## A wanted formation energy among crystals of four elements

Which of 14 crystals of four elements has a formation energy of −1.64 eV/atom, within 0.08 eV/atom? Candidates are calculated one by one with PBE in GPAW.

For each candidate, earlier calculations have already given the volume per atom:

```
candidate	structure	volume per atom (Å³)
Cs2TaNbS6	Fm-3m	24.04
HfSi2GeO8	I-4m2	10.50
ZrHfN2F2	P-4m2	11.59
Li4SiGeS6	Cm	20.53
MoSnPbO6	P312	14.89
Sn4TeSe2S	Pmmm	28.13
HfSiGe2O8	Immm	10.23
Nb2Mo2Se5S	Pm	19.45
Cs2GaAgCl6	P-3m1	31.75
BaZrSi2Ge2	Imm2	22.69
BeCd3Te2Se2	P3m1	29.32
Na2SnTeO6	R-3	11.97
BaSrHf6O12	R3m	13.44
ScHfAlGa	Imma	18.87
```

Among crystals of four elements, those with a larger volume per atom mostly have a higher formation energy, according to earlier results. The choice follows that.

1. A first run on HfSiGe2O8 returns a formation energy of −2.19 eV/atom.
2. Too low. A crystal with a larger volume per atom comes next: MoSnPbO6, at 14.89 Å³. It gives −1.63 eV/atom.

This is the crystal that was looked for.